One at a time, 9 zinc-doped crystals are calculated with CHGNet 0.3.0+D3(BJ) in the chgnet package until one has a change in volume per atom of 6.11 %, within 0.10 %. The table lists the distance to the site's neighbours of each candidate from earlier calculations.

```
candidate   crystal structure                      defect  mean distance to neighbours (Å)
AlGaO3                    R32  Zn-doped, cell of 40 atoms                            2.093
WS2                  P6_3/mmc  Zn-doped, cell of 24 atoms                            2.440
AlInO3                    R32  Zn-doped, cell of 40 atoms                            2.195
ScAl2InO6                  R3  Zn-doped, cell of 40 atoms                            2.150
AgSbO3                  Fd-3m  Zn-doped, cell of 40 atoms                            2.388
BaAl2O4                P6_322  Zn-doped, cell of 42 atoms                            1.939
AlIn2Cu3O6               C2/m  Zn-doped, cell of 36 atoms                            2.119
Sr2NiWO6                 I4/m  Zn-doped, cell of 40 atoms                            2.086
AlGaB4N6                   Pm  Zn-doped, cell of 24 atoms                            1.894
```

For zinc-doped crystals, earlier results link a larger distance to the site's neighbours to lower values of change in volume per atom in most cases, which guides the choice of candidate. First comes Zn-doped BaAl2O4, which gives 1.05 %. That is too low, so a crystal with a smaller distance to the site's neighbours comes next: Zn-doped AlGaB4N6, with 1.894 Å. It gives 6.09 %. That meets the target of 6.11 %, and the search stops after two runs.